Calculations with HSE06 in VASP 6.6.1 were run for ZnTe (wurtzite) to find the biaxial strain in the (11-20) plane giving a density of 5.539 g/cm³, within 0.020 g/cm³. Runs were limited to -3, -1.5, 0, +1.5 and +3 %, and the answer was sought among these settings only.

The first run, at -1.5 %, gave 5.632 g/cm³. So far the value had been too high. It is established that stretching a crystal usually lowers its density, so +1.5 % was chosen for the next run, and it gave 5.420 g/cm³. The last two runs, joined by a straight line, pointed to about -0.2 %. The next run was therefore made at 0 %, the nearest available setting, and gave 5.528 g/cm³. This met the requirement, and no further runs were made.

Below, the runs are listed in the order they were made.

```
strain (%)  density (g/cm³)
-1.5                  5.632
1.5                   5.420
0                     5.528
```